The question addressed here is at which pressure the band gap of SeS2 (C2) reaches 1.92 eV, within 0.03 eV, and calculations with GPAW at the HSE06@PBE level are used to answer it. The structures had been optimised beforehand with PBE+D3(BJ), a different method from that of the present calculations. In practice this question can only be addressed at 0, 1, 2 and 4 GPa, since these are the only settings at which runs are possible.

The first run, at 2 GPa, gives 1.75 eV. Being too low, the value calls for a second run to find the direction, and at 1 GPa this yields 1.93 eV. As this result falls within the tolerance around the target of 1.92 eV, the search stopped at this point. Interpolated between the runs, the setting for a value of precisely 1.92 eV is about 1.06 GPa.